Among 15 crystals of three elements, one with a Debye temperature of 178.4 K, to within 20.0 K, is sought. Each candidate is calculated in turn with MACE-MPA-0 in MACE.

Earlier calculations give the mean nearest-neighbour distance for every candidate, as listed below.

| candidate | structure | mean nearest-neighbour distance (Å) |
|---|---|---|
| Mg2ZnS3 | P3m1 | 2.409 |
| ScVAl2 | Pmmm | 2.721 |
| TiOsSb | P31m | 2.603 |
| Hf5As5O2 | C2/m | 2.394 |
| AlAuSe2 | P3m1 | 2.455 |
| HfTaC2 | P-6m2 | 2.167 |
| NbMoN2 | Pmma | 2.201 |
| FeCo2S4 | spinel | 2.160 |
| Ti2NbRu3 | P4/mmm | 2.667 |
| TaNb3N4 | Cm | 2.223 |
| ZrTa8Nb | P-1 | 2.858 |
| Ni3PdSi4 | R3 | 2.372 |
| MnCd3Se4 | Pmm2 | 2.631 |
| Al3CoCu | P3m1 | 2.423 |
| MgCd6O7 | C2/m | 2.305 |

The choice among crystals of three elements is guided by earlier results. Within crystals of three elements, a larger mean nearest-neighbour distance mostly comes with a lower Debye temperature.

1. The first candidate is ScVAl2, with a Debye temperature of 481.8 K.
2. The result exceeds the target. ZrTa8Nb, whose mean nearest-neighbour distance is larger at 2.858 Å, follows and gives 164.5 K.

This is the crystal sought. The search took two runs.